This study seeks the pressure that brings the mean nearest-neighbour distance of CoCuAg (Imm2) to 2.5634 Å, within 0.0020 Å, by means of EAM calculations with LAMMPS. Runs could be performed exclusively at 0, 3, 6 and 9 GPa, and no intermediate settings were considered.

The search starts at 0 GPa and returns 2.6107 Å. The current value is too high. As pressure usually brings the atoms closer together, the appropriate next setting is 3 GPa, for which the calculation returned 2.5928 Å. From a linear estimate through the last two points, the target is expected near 7.9 GPa. We therefore run at 9 GPa, the closest available setting, and obtain 2.5641 Å. The value thus meets the target of 2.5634 Å within the stated tolerance, and the search ends here after three runs.

All runs described above are collected in the table below, in chronological order.

| pressure (GPa) | mean nearest-neighbour distance (Å) |
|---|---|
| 0 | 2.6107 |
| 3 | 2.5928 |
| 9 | 2.5641 |